At which biaxial strain in the (001) plane does the band gap of K4NaCl5 (C2/m) reach 4.882 eV, within 0.009 eV? Calculations with PBE in VASP answer this. Calculations can be done for -2, -1, 0, +1 and +2 % and for no other setting.

We start at 0 %. The result is 5.005 eV.

This lies above the target. A second run at +1 % should show which way to go. It yields 4.941 eV.

A straight line through the two latest points suggests +1.9 %. Running at +2 %, as close as the settings allow, gives 4.877 eV.

This is close enough to the target of 4.882 eV. The search is complete.